Calculations with UPET at the PET-MAD-S 1.6 level were carried out candidate by candidate to find which of 8 crystals of space group I4/mmm that contain phosphorus has a shear modulus of 9.64 GPa within 2.00 GPa.

From earlier calculations, the volume per atom is available for all candidates. These values are listed below.

```json
[
  {"candidate": "Na3P", "volume per atom (Å³)": 20.52},
  {"candidate": "Lu2Sc2AsP3", "volume per atom (Å³)": 20.34},
  {"candidate": "Lu2Sc2As3P", "volume per atom (Å³)": 21.21},
  {"candidate": "Sr2ZnP2", "volume per atom (Å³)": 29.55},
  {"candidate": "Pb4P", "volume per atom (Å³)": 28.93},
  {"candidate": "YSc2InP4", "volume per atom (Å³)": 20.64},
  {"candidate": "BaGe2P2", "volume per atom (Å³)": 23.93},
  {"candidate": "In3AsP2", "volume per atom (Å³)": 21.47}
]
```

Earlier results for crystals of space group I4/mmm that contain phosphorus show that those with a larger volume per atom mostly have a lower shear modulus. This guides the choice among the candidates.

We began with YSc2InP4, whose shear modulus comes out as 48.23 GPa. Being too high, this led us to a candidate with a larger volume per atom, namely Pb4P (28.93 Å³), for which the calculation gives 8.41 GPa. This crystal is therefore the one that was looked for, and the search ends after two runs.